The task is to find which of 12 crystals that contain scandium has an effective electron mass of 0.40 mₑ, within 0.04 mₑ. We calculate the effective electron mass for one candidate at a time with LDA in CP2K 2026.2. Structure relaxation was done beforehand, using PBEsol. Earlier calculations give the band gap for each of the candidates, as listed below.

```
candidate          band gap (eV)
YSc2Al2N5 (C2/m)           0.520
LaYScBiO6 (Pm)             1.810
YSc3Al2N6 (C2/m)           0.350
ScAlCu2O4 (P-3m1)          1.833
Sc3Al2N5 (Immm)            0.390
ScInN2 (R-3m)              1.778
Sc2AlGaN4 (Cm)             0.894
YSc2AlO6 (P-6m2)           3.278
ScBO3 (R-3c)               4.148
ScAlO3 (R3c)               4.643
Sc3AlN4 (P-6m2)            0.872
Sc2ZnO4 (spinel)           2.943
```

For crystals that contain scandium, earlier results suggest that the band gap and the effective electron mass rise together: a larger band gap mostly means a larger effective electron mass. The choice of candidate follows this rule. We start with ScAlO3, which gives 3.20 mₑ. To bring the result down, we choose Sc3Al2N5, whose band gap of 0.390 eV is smaller. Its result is 0.30 mₑ. From a straight line through the last two results, the target should sit at a band gap of about 0.537 eV. YSc2Al2N5, with 0.520 eV, is the nearest remaining candidate and gives 0.30 mₑ. We are below the target. The next crystal, Sc2AlGaN4, has a larger band gap (0.894 eV) and gives 0.39 mₑ. With this result, the crystal we were after has been found.